At which strain along [111] under uniaxial stress does the band gap of CsPbBr3 (cubic perovskite) reach 2.960 eV, within 0.005 eV? PBE0 calculations in VASP answer this. Relaxation of the structures had been done earlier, with PBEsol. You can run the calculation at -2.4, -1.6, -0.8 and 0 %, but at no other setting.

A first calculation at 0 % yields 2.994 eV. Since the first run, at an extreme setting, came out too high, the search can only move in one direction. -1.6 % is next and yields 2.931 eV. A linear estimate based on the last two runs gives about -0.86 %. The closest setting available is -0.8 %, with 2.963 eV. The result is close enough to 2.960 eV, and the search ends here.